**Screening crystals that contain gallium for a target shear modulus**

The task is to identify, among 13 crystals that contain gallium, one with a shear modulus of 12.38 GPa within 2.00 GPa. Calculations with SevenNet-0+D3(BJ) in SevenNet are carried out for one candidate at a time.

Earlier calculations give the following values of the formation energy for the candidates.

| candidate | formation energy (eV/atom) |
|---|---|
| AlGaBP3 (Pm) | −0.30 |
| AlGaSbP (I2_12_12_1) | −0.25 |
| GaTlBi2O6 (P-6m2) | −1.27 |
| Ga2BP3 (Pm) | −0.27 |
| ScAlGa2O6 (R3) | −2.65 |
| Ga8Se5S3 (P3m1) | −0.62 |
| TaNbGa2O8 (P2) | −2.42 |
| GaInS2 (P-6m2) | −0.64 |
| GaIn3Se4 (Cm) | −0.51 |
| GaInTe2 (P-6m2) | −0.29 |
| YGa2InO6 (P-3m1) | −2.31 |
| ZnAlGaSiAs4 (I-4) | −0.26 |
| AlGa2InO6 (P-3m1) | −2.09 |

Within crystals that contain gallium, earlier results suggest that the shear modulus is mostly lower where the formation energy is higher. The candidates are chosen with this in mind.

The first candidate is GaInS2, whose shear modulus comes out as 17.16 GPa.

As the value is too high, the search moved to a higher formation energy, taking Ga8Se5S3 (−0.62 eV/atom). The outcome was 13.72 GPa.

This crystal meets the requirement, and the search is accordingly closed.